## Screening crystals of space group Pmm2 for a target mean nearest-neighbour distance

The task was to identify which of 12 crystals of space group Pmm2 has a mean nearest-neighbour distance of 2.7018 Å within 0.0300 Å. The mean nearest-neighbour distance was computed successively for individual candidates with LDA in GPAW 26.7.0. The mean atomic mass of each candidate is already known and is listed below.

```
candidate   mean atomic mass (u)
Al2Cu3Ag3                  71.03
InB3P2N2                   29.65
SrPbAsI                   124.16
TiTaCo5Ru                  78.07
AlGaSbP                    62.36
ZrTiTa2Si4                 76.67
ZrHfSiGe                   92.61
Zr2HfTiO8                  44.73
YScAlInN4                  41.46
Al4SbAsP2                  45.82
SiGe7                      67.06
Al4As3P                    45.46
```

For crystals of space group Pmm2, earlier results indicate that the mean nearest-neighbour distance is mostly larger where the mean atomic mass is higher. The search made use of this relation.

We began with YScAlInN4, for which the mean nearest-neighbour distance is 2.1833 Å. The value lies below the target. The next candidate, TiTaCo5Ru, has a higher mean atomic mass of 78.07 u and gives 2.4964 Å. Linear estimation from the two most recent results points to a mean atomic mass of about 102.09 u. Among the remaining crystals, ZrHfSiGe, with 92.61 u, is closest and gave 2.6928 Å. This agrees with the target of 2.7018 Å within the tolerance, so this crystal is the one sought, identified after three runs.